## Target defect formation energy within point defects in crystals that contain nitrogen

This entry searches 9 point defects in crystals that contain nitrogen for a defect formation energy of 8.572 eV. A deviation of 0.200 eV is accepted. Each candidate is calculated in turn with PBE in VASP. The table below lists one value per candidate. That value is the outward shift of the neighbours, taken from earlier calculations.

| candidate | crystal structure | defect | mean outward shift of neighbours (Å) |
|---|---|---|---|
| Sc2AlN3 | Immm | Al-on-Sc antisite, cell of 30 atoms | −0.07 |
| Al3GaIn2N6 | P3m1 | N vacancy (site 6 of 6), cell of 35 atoms | −0.08 |
| GaAlN2 | R-3m | Ga vacancy, cell of 27 atoms | 0.12 |
| AlN | wurtzite | Al-on-N antisite, cell of 36 atoms | 0.38 |
| Al3Ga2InN6 | Cm | N vacancy (site 6 of 6), cell of 35 atoms | −0.01 |
| WMo3N4 | P-6m2 | Mo vacancy (site 2 of 2), cell of 31 atoms | 0.00 |
| ZrTaCN | R3m | N vacancy, cell of 27 atoms | 0.05 |
| Ti4CN3 | Cmmm | N vacancy (site 1 of 2), cell of 31 atoms | 0.07 |
| Al2GaInN4 | P-42m | Ga vacancy, cell of 31 atoms | 0.28 |

This search draws on earlier results for point defects in crystals that contain nitrogen. In those, the defect formation energy was mostly higher when the outward shift of the neighbours was larger. The next candidate is chosen accordingly. The search starts with the Mo vacancy in WMo3N4. The result is −0.333 eV. The value is too low. The search moves to a larger outward shift of the neighbours. For the Al-on-N antisite in AlN, with 0.38 Å, the result is 8.588 eV. With this result the search is complete after two runs. This crystal is the answer.